Target: a birefringence of 0.0434 for SiC (R3m), within 0.0020. Variable: biaxial strain in the (0001) plane. Method: PBEsol in the unnamed plane-wave code. For this search, runs are limited to -1, -0.5, 0, +0.5 and +1 %.

The search starts at 0 %, which gives 0.0515. Since the value is too high and its dependence on the setting is not yet known, a second run is made at −1 %. It gives 0.0678. The last two runs define a straight line that meets the target at about +0.50 %. At +0.5 %, the nearest setting available, the result is 0.0431. This is within the tolerance of the target, and the search stops after three runs.